### Biaxial strain in the (001) plane as a control parameter for the in-plane stress of GaN (zinc blende)

This section determines which biaxial strain in the (001) plane brings the in-plane stress of GaN (zinc blende) to −2.983 GPa within 0.600 GPa, using PBEsol in VASP 6.6.1. Calculations are available only at -2.4, -1.2, +1.2 and +2.4 %.

The initial run is made at +1.2 % and gives 2.979 GPa.

It is known that more stretching needs more tensile stress. Given a result that is too high, the search continued with −1.2 %, which gave −3.232 GPa.

This meets the target −2.983 GPa within the tolerance, and no further run is needed.